Finding the wanted maximum zone-centre phonon frequency without LO shift among crystals that contain titanium

We search 12 crystals that contain titanium for a maximum zone-centre phonon frequency without LO shift of 265 cm⁻¹, with a tolerance of 20 cm⁻¹. Candidates are calculated one by one using MACE-MPA-0 in MACE.

Earlier calculations give the mean nearest-neighbour distance for every candidate. These values are collected in the following table.

<table>
<tr><th>candidate</th><th>structure</th><th>mean nearest-neighbour distance (Å)</th></tr>
<tr><td>TiNbC2</td><td>P4/mmm</td><td>2.204</td></tr>
<tr><td>Ca3HfTiO7</td><td>I4mm</td><td>2.083</td></tr>
<tr><td>HfTi2SiO8</td><td>C2/m</td><td>1.878</td></tr>
<tr><td>NaLuTi2O6</td><td>Amm2</td><td>1.963</td></tr>
<tr><td>SrHfTiPbO6</td><td>Pmmm</td><td>2.167</td></tr>
<tr><td>TiNbAl2Co8</td><td>R3m</td><td>2.459</td></tr>
<tr><td>Ti4FeNiIr2</td><td>R-3m</td><td>2.628</td></tr>
<tr><td>Ti3CN2</td><td>C2/c</td><td>2.122</td></tr>
<tr><td>Ti5Cu3</td><td>P4/mmm</td><td>2.701</td></tr>
<tr><td>LuTiSO2</td><td>P4/mmm</td><td>2.180</td></tr>
<tr><td>NaLaTi2S6</td><td>Amm2</td><td>2.438</td></tr>
<tr><td>ZrTiVN3</td><td>Imm2</td><td>2.119</td></tr>
</table>

Earlier results for crystals that contain titanium show that those with a larger mean nearest-neighbour distance mostly have a lower maximum zone-centre phonon frequency without LO shift. This guides the choice of the next candidate. First we calculate NaLaTi2S6: the maximum zone-centre phonon frequency without LO shift is 371 cm⁻¹. Since the value is above the target, the next choice is Ti4FeNiIr2, whose mean nearest-neighbour distance is larger at 2.628 Å. The result is 260 cm⁻¹. This crystal is the one that was looked for, and the search ends.